**Picking a crystal by its minimum direct gap from sheets that contain bismuth**

To find which of 11 sheets that contain bismuth has a minimum direct gap of 1.915 eV, within 0.040 eV, we run PW91 calculations in SIESTA 5.4.2 on one candidate at a time. The table below lists the mean nearest-neighbour distance of every candidate, taken from earlier calculations.

| candidate | mean nearest-neighbour distance (Å) |
|---|---|
| BiTeI | 3.162 |
| GaBi2SbTe6 | 2.966 |
| SnBiSbSe4 | 2.940 |
| BiSbTe2Se | 3.030 |
| GeBi2Te4 | 3.077 |
| BiI3 | 3.133 |
| InBi2SbTe6 | 3.053 |
| AlBi2SbTe6 | 2.960 |
| InSnBiSe4 | 2.899 |
| BiSbTeSe2 | 2.951 |
| ScBi2SbTe6 | 3.003 |

We can use a trend from earlier results: in sheets that contain bismuth, a larger mean nearest-neighbour distance usually comes with a larger minimum direct gap. First comes SnBiSbSe4: 0.956 eV. That is too low, so the next crystal should have a larger mean nearest-neighbour distance: GeBi2Te4, with 3.077 Å. It gives 1.239 eV. The result is below the target, so we move to a larger mean nearest-neighbour distance. The crystal BiTeI, at 3.162 Å, gives 1.940 eV. So this is the crystal we wanted, found after three runs.